The question addressed here is what biaxial strain in the (0001) plane gives GaInTeSe (R3m) a mean nearest-neighbour distance of 2.6164 Å, within 0.0020 Å. It is answered by a sequence of LDA calculations in CP2K 2026.2. Calculations are available only at the following settings: -3, -1.5, 0, +1.5 and +3 %.

A first calculation at +1.5 % returns 2.6213 Å.

So far the result is too high. It is known that stretching a crystal usually moves its atoms apart. The search therefore moves to -1.5 %, which yields 2.6023 Å.

The results at -1.5 % and +1.5 % bracket the target. A run at 0 %, which lies between them, yields 2.6116 Å.

The search ends without a setting that satisfies the tolerance. The results for 0 % and +1.5 %, which are adjacent among the available settings, bracket the target of 2.6164 Å, yet both fall outside the tolerance. The nearest result is 2.6116 Å, at 0 %. A straight line between the two points meets the target at approximately +0.7 %.